## How the biaxial strain in the (0001) plane was adjusted to set the volume per atom of Mg2ZnO3 (P-6m2)

We searched for the biaxial strain in the (0001) plane at which Mg2ZnO3 (P-6m2) had a volume per atom of 11.018 Å³, allowing a deviation of 0.010 Å³. All runs used r2SCAN in VASP 6.6.1. We restricted ourselves to -1, -0.5, 0, +0.5 and +1 %, because no calculations could be carried out at any other setting.

We started at 0 % and got 11.081 Å³. We were too high at this stage. Since stretching a crystal usually gives it more volume, we moved to −0.5 %, on the side that should correct this. That run gave 11.018 Å³. The value lay within the tolerance, and the search was complete after two runs.